### Finding the biaxial strain in the (100) plane that gives In2Ni6BiSb (Pmm2) a wanted strain normal to the plane

Here we search for the biaxial strain in the (100) plane that gives In2Ni6BiSb (Pmm2) a strain normal to the plane of 0.474 %, within 0.100 %, using PBEsol in VASP 6.6.1. The choice is limited to -1, -0.5, +0.5 and +1 %, the only settings at which runs can be made.

Start with −1 %: the result is 0.946 %.

The value is too high. Since a crystal that is stretched in a plane usually gets thinner across it, the next setting to try is −0.5 %, which gives 0.476 %. That is close enough to 0.474 %, so we stop.